## Target volume per atom for Al5BN6 (R3): a scan over biaxial strain in the (0001) plane

At which biaxial strain in the (0001) plane does Al5BN6 (R3) have a volume per atom of 9.698 Å³, to within 0.010 Å³? We address this with PBEsol calculations in SIESTA. Only the settings -0.5, 0, +0.5 and +1 % were available for the runs.

Run one is at 0 %, with a result of 9.670 Å³. The result so far is too low. It is known that stretching a crystal usually gives it more volume. The next run therefore uses +1 %. It gives 9.803 Å³. The target lies between the results at 0 % and +1 %. The next run is at +0.5 %, between them. It gives 9.737 Å³. Neither 0 % nor +0.5 % gives a result within the tolerance. Their results lie on opposite sides of the target of 9.698 Å³. The closest value is 9.670 Å³, from 0 %. Linear interpolation between them gives approximately +0.21 %.